Using PBEsol in VASP, I searched 12 crystals of space group Cm for a minimum direct gap of 1.545 eV, within 0.090 eV, one calculation at a time.

For each candidate, the volume per atom is known from earlier calculations. Here are the values.

```
candidate	volume per atom (Å³)
Sc3InO6	12.3
ZrSnPb2O6	14.1
Na2MgSnSe3S	28.6
HfGeSn2N4	15.1
Y2Sc2GaN5	12.3
Al3InSbAs3	25.7
Zn2CdTe2S	26.6
Cd5PbSe3S3	27.7
Al2GaB2N5	8.6
Li2HgSnSe3S	24.8
Al3InSb3As	28.8
Y3AlInN5	13.1
```

Earlier results for crystals of space group Cm show that those with a larger volume per atom mostly have a smaller minimum direct gap, and I used this to guide my choice.

The search opens with Li2HgSnSe3S, whose minimum direct gap turns out to be 0.884 eV.

Since the value is too low, I chose HfGeSn2N4, with a volume per atom of 15.1 Å³, which is smaller. The result is 1.552 eV.

This is the crystal I was looking for, and the search ends after two runs.